For Ca (fcc), we want a Fermi velocity of 3.338 ×10⁵ m/s (within 0.010 ×10⁵ m/s) and ask which biaxial strain in the (001) plane gives it. Calculations with PBE+D3(BJ) in VASP were used to find out. The calculations could be done at -4.5, -3, -1.5 and 0 % only.

The first run, at −3 %, gives 3.478 ×10⁵ m/s.

The value is above the target, but from a single run we do not know in which direction to move. A second run at −1.5 % gives 3.545 ×10⁵ m/s.

This moved away from the target, so the next run is on the other side, at −4.5 %: 3.331 ×10⁵ m/s.

That is within the tolerance, so the search stops here.

An interpolation between the runs puts the exact value of 3.338 ×10⁵ m/s at about −4.43 %.